# Finding a crystal with a chosen effective hole mass among crystals of space group I-4

Here we have 12 crystals of space group I-4, and we look for one with an effective hole mass of 4.150 mₑ, within 0.100 mₑ. The effective hole mass is calculated for one candidate at a time with LDA in SIESTA 5.4.2. The crystal structures themselves come from an earlier relaxation with PBEsol, a separate method. Earlier calculations give us the minimum direct gap of every candidate, listed here:

```
candidate	minimum direct gap (eV)
HfSnS4	1.45
Ga2CdSe4	1.34
Li2CdSiSe4	2.46
Zr2HfSnS8	0.96
LiH2N	3.33
Ga2CdTe4	1.06
Zr2HfSiO8	4.13
Ga2CdS4	2.25
Li3TlH8N4	1.59
In2CdS4	1.50
ZnAl2Te4	1.73
Al2CdTe4	1.72
```

Earlier results for crystals of space group I-4 show that those with a larger minimum direct gap mostly have a larger effective hole mass. We use this to guide our choice. The first candidate is Ga2CdS4, which gives 0.484 mₑ. Since the result is too low, the next candidate should have a larger minimum direct gap. We take LiH2N (3.33 eV) and get 4.211 mₑ. This is the one we were after, with the target of 4.150 mₑ met, and the search ends after two runs.